For Si2GeO6 (C222), the task is to find the pressure at which the density comes to 3.44 g/cm³, give or take 0.20 g/cm³. The runs were done with PET-OMat-S in UPET. One thing to be aware of is that the setting cannot be varied freely. Runs are possible at 0, 5, 10 and 20 GPa and at no other values.

At 0 GPa, the starting point, the result is 2.79 g/cm³. The current result is too low, and pressure raises the density. Putting those two together, the next setting to try was 10 GPa. It gave 3.03 g/cm³.

This is closer, but still short of the target. So I went on to 20 GPa, which gives 4.03 g/cm³. Between 10 GPa and 20 GPa there is no setting left to try, and neither result is within the tolerance of the target. The target, 3.44 g/cm³, lies between them. The nearest result is that of 10 GPa, 3.03 g/cm³, and a linear interpolation puts the crossing at about 14.1 GPa.